Goal: find which of 10 films that contain silicon has a work function of 4.30 eV, within 0.04 eV. We calculate the work function one candidate at a time with PBEsol in VASP 6.6.1.

The table lists the mean nearest-neighbour distance of every candidate, taken from earlier calculations.

```
candidate        crystal structure                     film  mean nearest-neighbour distance (Å)
Ti2SiGe(010)                  C2/m                    7.3 Å                               2.6129
Si7C(11-20)                    R3m                    7.3 Å                               2.1633
Ni3PdSi4(001)                    –  11 Å, Pd at the surface                               2.2759
NbWSi2Ge2(100)                   –  12 Å, Ge at the surface                               2.5999
TiNbNi2Si4(100)                  –   8 Å, Nb at the surface                               2.3808
LaYSi(100)                  I4/mmm                    8.9 Å                               2.9798
TiCoSi(100)                   Pnma                   12.1 Å                               2.3274
YRh2Si2(100)                I4/mmm                    8.0 Å                               2.4759
CoPtSiGe(110)                 P4mm                    7.0 Å                               2.3425
MoSi2(001)                  I4/mmm                   15.7 Å                               2.5563
```

For films that contain silicon, earlier results link a larger mean nearest-neighbour distance to a smaller work function in most cases. That guides which candidate comes next. The calculation for TiCoSi(100), our first pick, gives 4.87 eV. Above target, so a larger mean nearest-neighbour distance is next: MoSi2(001) (2.5563 Å) gives 4.50 eV. We fit a straight line to the last two results and find a mean nearest-neighbour distance of about 2.6800 Å. Among the rest, Ti2SiGe(010) (2.6129 Å) is nearest. It gives 4.05 eV. From the last two results, a straight line places the target at a mean nearest-neighbour distance of about 2.5815 Å. NbWSi2Ge2(100), with 2.5999 Å, lies closest and yields 4.29 eV. This crystal fits 4.30 eV, so the search closes after four runs.